Using PBEsol in Quantum ESPRESSO 7.5, candidates among 9 films with (001) faces are calculated one by one until one has a band gap within 0.100 eV of 2.176 eV.

For each candidate, earlier calculations provide the mean nearest-neighbour distance:

\begin{tabular}{lrrr}
\hline
candidate & crystal structure & film & mean nearest-neighbour distance (Å) \\
\hline
YCrO3(001) & Pnma & 5.2 Å & 1.9637 \\
Ta2O5(001) & C2/c & 5.4 Å & 1.8315 \\
TiO2(001) & Pbcn & 7.3 Å & 1.8466 \\
MoPbO4(001) & I4\_1/a & 6.0 Å & 1.8891 \\
BaSiN2(001) & Cmce & 3.8 Å & 1.8791 \\
HfTi4N5(001) & Immm & 7.6 Å & 2.0163 \\
LiAlO2(001) & P4\_12\_12 & 4.7 Å & 1.7348 \\
ScN(001) & rock salt & 20.1 Å & 2.2054 \\
Co5Pt(001) & P2/m & 6.1 Å & 2.4668 \\
\hline
\end{tabular}

Among films with (001) faces, a larger mean nearest-neighbour distance has mostly gone with a smaller band gap in earlier results, so the search uses this as a guide.

First comes Ta2O5(001). Its band gap is 2.657 eV. The result lies above the target, so BaSiN2(001), whose mean nearest-neighbour distance is larger at 1.8791 Å, is tried. It gives 1.408 eV. By a linear estimate from the last two results, the target lies at a mean nearest-neighbour distance near 1.8498 Å. Closest among the rest is TiO2(001), at 1.8466 Å, which gives 2.187 eV. This is the crystal that was looked for, so the search ends here.